BaSrTi2O6 (R3m), electronic permittivity. Want 5.904, within 0.020. Will scan biaxial strain in the (0001) plane. PBEsol calculations in the unnamed code. The available settings are -2, -1, 0, +1 and +2 %. Nothing in between can be run.

Started at 0 %. Result: 6.107.

Too high. One run does not show which way to go. Second run at -2 %: 6.268.

From a straight line through the last two results: about +2.5 %. Nearest setting, +2 %, gives 5.900.

This meets the target of 5.904. Done after three runs.

Run list, oldest first:

```
strain (%)	electronic relative permittivity
0	6.107
-2	6.268
2	5.900
```